The objective is to find, among 12 elemental crystals, a crystal whose transverse speed of sound is 1.8 km/s within 0.1 km/s. Each candidate is calculated separately with optB86b-vdW in VASP.

Values of the mean nearest-neighbour distance from earlier calculations are available for all candidates and are tabulated below.

```
candidate      mean nearest-neighbour distance (Å)
Co (fcc)                                      2.46
Au (fcc)                                      2.91
Si (diamond)                                  2.36
Ge (P6_3/mmc)                                 2.49
Ru (hcp)                                      2.64
Ru (fcc)                                      2.68
Si (I4/mmm)                                   2.35
Sn (P6_3/mmc)                                 2.85
Ni (fcc)                                      2.47
C (diamond)                                   1.55
Fe (bcc)                                      2.43
Ag (fcc)                                      2.89
```

Within elemental crystals, earlier results show a lower transverse speed of sound for most of those with a larger mean nearest-neighbour distance. This serves as a guide in choosing among the candidates.

The search begins with Fe. Its transverse speed of sound is calculated as 3.4 km/s. Since the result exceeds the target, the next candidate should have a larger mean nearest-neighbour distance. This is Ru (hcp) (2.64 Å), which gives 4.1 km/s. The result for Ru (hcp) moved away from the target, contrary to the rule of thumb. This indicates that the mean nearest-neighbour distance is not the sole factor. The search continues. With the result too high, a candidate with a larger mean nearest-neighbour distance is selected, namely Au at 2.91 Å. It yields 1.1 km/s. A straight line through the last two results puts the target at a mean nearest-neighbour distance of about 2.85 Å. Of the remaining candidates, Sn comes nearest (2.85 Å), and it gives 2.0 km/s. To lower the result, the next crystal has a larger mean nearest-neighbour distance: Ag, at 2.89 Å. Its calculation gives 1.7 km/s. The crystal sought has thus been found after five runs.